Among 10 crystals that contain bromine, which has an effective hole mass of 1.0 mₑ, within 0.1 mₑ? To find out, we calculated the effective hole mass of one candidate at a time with PBE in Quantum ESPRESSO. The table below gives the minimum direct gap for each candidate, as obtained in earlier calculations.

| candidate | structure | minimum direct gap (eV) |
|---|---|---|
| RbBr | rock salt | 4.2 |
| KNa2SbBr6 | P4/m | 0.9 |
| W2Pb6Br3ClO10 | Amm2 | 2.6 |
| MgZnBr4 | Cmmm | 2.1 |
| Y3SiBrN4 | P-43m | 2.2 |
| KBr | rock salt | 4.3 |
| Cs6IBrO2 | P4/mmm | 0.4 |
| Ag2HBr | P4/nmm | 1.3 |
| K6IBrO2 | P4/mmm | 1.0 |
| CsPbBrCl2 | P4/mmm | 1.9 |

In earlier results for crystals that contain bromine, the minimum direct gap and the effective hole mass mostly rise together, so that a larger minimum direct gap goes with a larger effective hole mass. We use this to pick candidates.

1. For the first candidate, KNa2SbBr6, the calculation yields an effective hole mass of 0.5 mₑ.
2. Since the result is too low, we moved to a larger minimum direct gap and calculated W2Pb6Br3ClO10 (2.6 eV), obtaining 1.0 mₑ.

This crystal is the one we were looking for, and the search ends here.